Identification of a crystal with a specified minimum direct gap among crystals that contain hafnium

From a set of 11 crystals that contain hafnium, a crystal with a minimum direct gap of 1.041 eV, allowing a deviation of 0.100 eV, is to be found. Each candidate is calculated individually in CP2K at the PBE level.

Earlier calculations provide the formation energy for each candidate. These values are collected below.

| candidate | structure | formation energy (eV/atom) |
|---|---|---|
| KLaHf2O6 | Fm-3m | −3.24 |
| SrHfTiPbO6 | I-4 | −2.87 |
| ZrHfTi2S8 | Pm | −1.38 |
| Mg4HfSiO8 | C2/m | −2.78 |
| BaNaHfBiO6 | F-43m | −2.20 |
| Ba3HfO5 | I4/mcm | −2.90 |
| HfTiGaCuO6 | R3 | −2.36 |
| HfTi2SnO8 | P2 | −2.73 |
| BaSrHf2O6 | Pmm2 | −3.43 |
| Zr3Hf3Si2O16 | C2 | −3.28 |
| CaHf2PbO6 | Amm2 | −3.00 |

Among crystals that contain hafnium, earlier results show that the minimum direct gap is mostly smaller where the formation energy is higher. The candidates are chosen with this in mind.

The search starts with HfTi2SnO8, which gives 2.939 eV. This result is above the target, so a crystal with a higher formation energy is taken next: BaNaHfBiO6, whose formation energy is −2.20 eV/atom. It gives 0.959 eV. With this result inside the tolerance, the crystal is identified as the one sought, after two runs.